**Finding the share of Cu replaced by Ag at which CuCl (zinc blende) reaches a target mean nearest-neighbour distance**

The mean nearest-neighbour distance of CuCl (zinc blende) should come to 2.38 Å, within 0.01 Å. Calculations in tblite 0.8.0 with GFN1-xTB show at which share of Cu replaced by Ag this happens. Runs are possible only at 0, 25, 50, 75 and 100 %.

Starting at 75 %, the calculation returns 2.46 Å. The value is too high. To learn which way it moves, we run at 100 % as well and obtain 2.62 Å. That step went in the wrong direction. A run on the opposite side, at 50 %, gives 2.44 Å. The last two runs, joined by a straight line, point to about 33 %. The next run, at 25 %, the nearest available setting, gives 2.41 Å. The last step went the right way but not far enough, so the next run goes on to 0 %. It gives 2.38 Å. With this result inside the tolerance, the search ends. It takes five runs in all.